### Selection of a crystal with a required ionisation energy from single layers that contain oxygen

The question addressed here is which of 11 single layers that contain oxygen reaches an ionisation energy of 4.338 eV, with a tolerance of 0.200 eV. It is answered by calculating the ionisation energy with PBE in GPAW, candidate by candidate. Earlier calculations provide the mean nearest-neighbour distance for every candidate, as given in the following table.

```
candidate  mean nearest-neighbour distance (Å)
Pb2SO                                     2.62
WMoO4                                     2.03
VIBrO                                     2.15
PtO2                                      2.05
MoO3                                      1.76
MgPbO2                                    2.10
ZrSnO4                                    2.11
CaSnO2                                    2.16
SnO2                                      2.11
ZnSnO2                                    2.04
BaBi2O4                                   2.17
```

In earlier results for single layers that contain oxygen, those with a larger mean nearest-neighbour distance have, for the most part, a lower ionisation energy. The selection of candidates takes this into account.

For the first candidate, WMoO4, the calculation yields 6.510 eV.

That is too high, so the next candidate has a larger mean nearest-neighbour distance: BaBi2O4, at 2.17 Å. It gives 4.839 eV.

Too high, so Pb2SO is tried next, with a larger mean nearest-neighbour distance of 2.62 Å. Its result is 4.188 eV.

The deviation from the target is within the tolerance, which identifies this crystal as the one sought.